## Search among crystals that contain oxygen for a wanted density

Question: which of 10 crystals that contain oxygen has a density of 6.3 g/cm³, within 0.1 g/cm³? The density is calculated for one candidate at a time with vdW-DF-cx in SIESTA. The table gives the known mean atomic mass of each candidate.

```
candidate  structure  mean atomic mass (u)
HfTiO4         I-4m2                 48.39
YIO           P4/nmm                 77.27
LaAlO3        I4/mcm                 42.78
TiO2        I4_1/amd                 26.62
LaSc2AlO6         R3                 35.18
ZrSnPb2O6       Pmm2                 72.03
Li2TiWO6          R3                 34.16
ZrTiPb2O6       P4mm                 64.95
GaAgO2      P6_3/mmc                 52.40
Y2O3           P-3m1                 45.16
```

Earlier results for crystals that contain oxygen show that a higher mean atomic mass mostly goes with a higher density. This guides the choice of the next candidate. For TiO2, calculated first, the result is 3.9 g/cm³. Being below the target, this result points to a crystal with a higher mean atomic mass. GaAgO2, whose mean atomic mass is 52.40 u, gives 7.1 g/cm³. Linear estimate from the last two results: mean atomic mass about 45.95 u. Closest remaining candidate Y2O3 (45.16 u) gives 5.6 g/cm³. A linear estimate through the last two points gives a mean atomic mass of about 48.54 u. Candidate HfTiO4 (48.39 u) is nearest and gives 6.3 g/cm³. This crystal meets the target within tolerance, found after four runs. End of search.